The goal is to find which of 13 crystals of space group P3m1 has a mean nearest-neighbour distance of 2.73 Å, within 0.03 Å. The mean nearest-neighbour distance is calculated with WC in GPAW 26.7.0, one candidate at a time.

Each candidate has a known mean atomic mass. These values are given below.

```
candidate,mean atomic mass (u)
In3As2P,87.55
Al3AsP2,36.30
Ga3As2P,65.00
Al3As2P,43.63
Si3Ge,39.22
In3SbAs2,102.68
GaBSbN,54.08
InBN2,38.41
SrGaGeH,57.75
Zn6SeS5,52.63
WMoC,97.27
LuScO3,53.58
Pb2TeSe,155.24
```

Earlier results for crystals of space group P3m1 show a trend. Those with a higher mean atomic mass mostly have a larger mean nearest-neighbour distance. We use this to guide the choice. The search begins with InBN2. Its mean nearest-neighbour distance is 1.70 Å. This result is too low. So the next candidate should have a higher mean atomic mass. I chose Pb2TeSe, with a mean atomic mass of 155.24 u. It gives 3.01 Å. Since the value is too high, the search moves to a lower mean atomic mass. The next candidate is In3SbAs2, with 102.68 u. It gives 2.66 Å. After three runs, no matching crystal was found. The search rule and the earlier results set the expected mean atomic mass between 102.68 u and 155.24 u. However, no untried candidate has a mean atomic mass in this interval. The nearest result belongs to In3SbAs2, with a value of 2.66 Å.